This section determines the thickness of a film with (11-20) faces at which LiCoO2 (R-3m) has a mean nearest-neighbour distance of 1.917 Å, within 0.002 Å, using CHGNet 0.3.0+D3(BJ) in the chgnet package. At present, runs can be set up at 4.3, 5.7, 7.1 and 8.5 Å only.

With the first setting, 5.7 Å, the value is 1.894 Å. One run leaves the direction open, and the value is too low. The second run, at 7.1 Å, gives 1.907 Å. Moving further in the same direction, to 8.5 Å, yields 1.916 Å. With this, the search is complete after three runs.

In the table that follows, each run is given in the order in which it was performed.

```
thickness (Å)  mean nearest-neighbour distance (Å)
5.7                                          1.894
7.1                                          1.907
8.5                                          1.916
```